Target: an in-plane stress of 2.0 GPa for Ca5Ga2As6 (Pbam), within 0.3 GPa. To get there, the biaxial strain in the (100) plane is changed and each run is calculated in VASP 6.6.1 with r2SCAN. The available settings are -2.4, -1.2, +1.2 and +2.4 %, and no others can be run.

The first setting tried is +1.2 %, which gives 1.5 GPa.

Current value too low. As more stretching needs more tensile stress, +2.4 % is the setting to try now. It gives 2.9 GPa.

Neither +1.2 % nor +2.4 % comes within the tolerance, though 2.0 GPa lies between their results and no setting lies between them. Nearest: +1.2 %, with 1.5 GPa. Drawing a straight line between the results gives about +1.6 %.